The share of W replaced by Ta at which W2Mo (Fmmm) attains a volume per atom of 16.91 Å³, within 0.07 Å³, is sought through calculations with EAM in LAMMPS 22 Jul 2025. The runs are restricted to 0, 25, 50, 75 and 100 %.

Initially, at 25 %, the value is 16.11 Å³. This is too low, and the direction is not yet known, so a second run is made at 75 %, giving 16.72 Å³. By a straight line through the two latest runs, the target lies at about 91 %, so 100 % is next, giving 17.07 Å³. The search finds no suitable setting. Results for 75 % and 100 %, which are neighbours, bracket 16.91 Å³ without either falling within the tolerance. Interpolating linearly between them gives about 89 %, while the closest actual setting is 100 %, at 17.07 Å³.